At which strain along [001] under uniaxial stress does SrAl4 (I4/mmm) reach a maximum zone-centre phonon frequency without LO shift of 344 cm⁻¹, within 2 cm⁻¹? PET-MAD-S 1.6 calculations in UPET answer this. The search is restricted to the settings -3, -1.5, 0, +1.5 and +3 %.

At 0 %: 356 cm⁻¹. Too high, but which way to go is not yet known. At -3 %: 379 cm⁻¹.

Drawing a straight line through the last two results gives roughly +1.6 %. The closest setting, +1.5 %, yields 345 cm⁻¹. This is within the tolerance of the target, so the search ends.

Each run described so far appears below, first to last.

| strain (%) | max. phonon at Γ, no LO shift (cm⁻¹) |
|---|---|
| 0 | 356 |
| -3 | 379 |
| 1.5 | 345 |